Strain normal to the plane of Al (fcc) as a function of biaxial strain in the (001) plane

For Al (fcc), the strain normal to the plane depends on biaxial strain in the (001) plane. Which value gives −1.669 %, within 0.200 %? EAM calculations in LAMMPS 22 Jul 2025 decide. Only a limited set of settings is available. It consists of -1.5, -0.75, +0.75 and +1.5 %.

The first run, at −0.75 %, gives 0.820 %. Here the result is too high. It is known that a crystal that is stretched in a plane usually gets thinner across it. Following this, we try +1.5 %. It yields −1.579 %. That is close enough to −1.669 %. The search stops after two runs.